The aim is to find, among 11 sheets that contain platinum, a crystal whose electron affinity is 4.38 eV, to within 0.05 eV. Candidates are calculated one after the other using PBE+D3(BJ) in VASP 6.6.1.

The mean nearest-neighbour distance of each candidate comes from earlier calculations and is collected in the following table.

```
candidate                   form  mean nearest-neighbour distance (Å)
Pt2SnSe6            single layer                                 2.54
Pt3SnSe6S2              2 layers                                 2.48
Pt3SnS8                 2 layers                                 2.41
NiPtO4              single layer                                 1.93
Pt5Se8S2                2 layers                                 2.47
PtSeS                   3 layers                                 2.43
PtTe2       parallel, Te over Te                                 2.69
PtO2                    5 layers                                 2.05
Pt2Se3S             single layer                                 2.46
HfPtS4                  2 layers                                 2.43
Pt4SnSe10           single layer                                 2.53
```

As a guide, earlier results show that sheets that contain platinum with a larger mean nearest-neighbour distance mostly have a smaller electron affinity.

The first crystal calculated is Pt3SnS8. Its electron affinity is 4.87 eV. To bring the value down, a crystal with a larger mean nearest-neighbour distance is needed. Pt4SnSe10, with a mean nearest-neighbour distance of 2.53 Å, gives 4.39 eV. That is close enough to 4.38 eV, which makes this the crystal the search was after.